**Finding the strain along [001] under uniaxial stress that gives YIn2Cu3O6 (C2/m) the wanted band gap**

We look for the strain along [001] under uniaxial stress that gives YIn2Cu3O6 (C2/m) a band gap of 1.063 eV, within 0.007 eV. Each run is a PBEsol calculation in VASP. You can run the calculation at -1.2, 0, +1.2 and +2.4 %, but at no other setting.

At 0 %, the first run gives 1.083 eV. This is too high. One run does not show which way to go. So we make a second run at +2.4 %. It gives 1.009 eV.

From the last two runs, a straight line points to about +0.6 %. We use +1.2 %, the nearest available setting. The result is 1.048 eV. Settings 0 % and +1.2 % sit next to each other. The target 1.063 eV falls between their results. Neither is close enough. The nearer one is +1.2 %, with 1.048 eV. Drawing a line between them, we reach the target at about +0.7 %.